Using SevenNet with SevenNet-0, 10 crystals of space group Cm are screened one at a time for a shear modulus of 24 GPa, within 2 GPa. Earlier calculations give the volume per atom for every candidate, as listed below.

```
candidate,volume per atom (Å³)
FeNi3B4,8.051
Y2Sc2ZrHfO10,14.895
Si10GeSn4C,22.142
Mg3HgS4,24.072
Hf8C3N3,13.885
Ga4AsP3,21.503
MoAsP,15.912
Mg5CuO6,11.376
LuGaO3,16.898
MgIn2Cd2SiO8,13.153
```

Among crystals of space group Cm, a larger volume per atom has mostly gone with a lower shear modulus in earlier results, and the search uses this as a guide.

Run 1: Y2Sc2ZrHfO10, with 51 GPa. Next, Ga4AsP3, picked for its larger volume per atom of 21.503 Å³ because the last value was too high. It returns 30 GPa. From the last two results, a linear estimate calls for a volume per atom of roughly 23.391 Å³. Next is Mg3HgS4, with 24.072 Å³, returning 19 GPa. On a linear estimate, the target corresponds to a volume per atom of about 22.904 Å³. Running Si10GeSn4C, the closest remaining candidate at 22.142 Å³, gives 23 GPa. Target of 24 GPa met. This crystal is the one the search was after.